We look for a crystal among 9 films with (001) faces whose ionisation energy is 4.82 eV, to within 0.10 eV. Each candidate is calculated in turn with PBE, using the unnamed code. The table below gives the mean nearest-neighbour distance of the candidates, as obtained in earlier calculations.

\begin{tabular}{lrrr}
\hline
candidate & crystal structure & film & mean nearest-neighbour distance (Å) \\
\hline
In2MoO6(001) & P4\_2/mnm & 14.4 Å & 1.98 \\
ScInN2(001) & – & 9 Å, In at the surface & 2.25 \\
MgGeO3(001) & C2/m & 11.5 Å & 1.81 \\
ScAl2InO6(001) & P2\_1/c & 10.3 Å & 1.86 \\
MnMoO4(001) & P2/c & 5.0 Å & 1.81 \\
HfGeO4(001) & I4\_1/a & 5.3 Å & 1.85 \\
CO2(001) & P4\_12\_12 & 7.1 Å & 1.32 \\
YSc2N3(001) & Cmcm & 4.7 Å & 2.14 \\
RbBiO2(001) & C2/c & 10.1 Å & 2.28 \\
\hline
\end{tabular}

Earlier results for films with (001) faces show that those with a larger mean nearest-neighbour distance mostly have a lower ionisation energy. This guides the choice of the next candidate.

1. The search begins with ScInN2(001). Its calculated ionisation energy is 3.96 eV.
2. To bring the value up, we go to a smaller mean nearest-neighbour distance. The candidate In2MoO6(001), at 1.98 Å, gives 4.67 eV.
3. A straight line through the last two results places the target at a mean nearest-neighbour distance of about 1.92 Å. The closest remaining candidate is ScAl2InO6(001) (1.86 Å), which gives 6.91 eV.

According to the search rule and the results of the three runs made so far, the wanted mean nearest-neighbour distance lies between 1.86 Å and 1.98 Å. None of the crystals not yet tried lies in that range. The search therefore ends without a match, the closest result being that of In2MoO6(001) at 4.67 eV.